Using PBE in SIESTA 5.4.2, we look through 11 crystals that contain tin one by one for a density of 8.3 g/cm³, within 0.1 g/cm³. The table below gives the mean atomic mass of each candidate, which is already known.

| candidate | mean atomic mass (u) |
|---|---|
| In2CuSn (P-3m1) | 103.0 |
| MgSnTe2 (R-3m) | 99.6 |
| RuSn2 (rutile) | 112.8 |
| CdSnS2 (R-3m) | 73.8 |
| TiSnO3 (Amm2) | 42.9 |
| CuAuSnBi (P3m1) | 147.1 |
| Mg4SiSnO8 (F-43m) | 26.6 |
| AuSn2PO6 (Pmm2) | 56.1 |
| TiSnC2 (R-3m) | 47.6 |
| Y2MgAu2Sn (P3m1) | 119.1 |
| InCuSn (I4mm) | 99.0 |

For crystals that contain tin, previous results suggest that the density is usually higher when the mean atomic mass is higher. This steers the search.

Starting with MgSnTe2, the result is 5.4 g/cm³.

This is below the target, so we move to a crystal with a higher mean atomic mass, namely CuAuSnBi (147.1 u), which gives 10.6 g/cm³.

From a straight line through the last two results, the mean atomic mass we want is about 126.1 u. The nearest remaining candidate is Y2MgAu2Sn (119.1 u), giving 8.3 g/cm³.

That makes this the crystal we were after, and the search is complete.